The question is which biaxial strain in the (11-20) plane gives Al2AsP (R3m) a band gap of 1.66 eV, to within 0.01 eV. I answered it with r2SCAN calculations in GPAW. The structures were relaxed with PBEsol beforehand. Runs are only available at 0, +0.75, +1.5 and +2.25 %.

First run at 0 %, result 1.72 eV. The value from the first run, at the edge of the available settings, is too high. That leaves one direction only, and +0.75 % gives 1.66 eV. 1.66 eV at +0.75 % is close enough to 1.66 eV. That took two runs.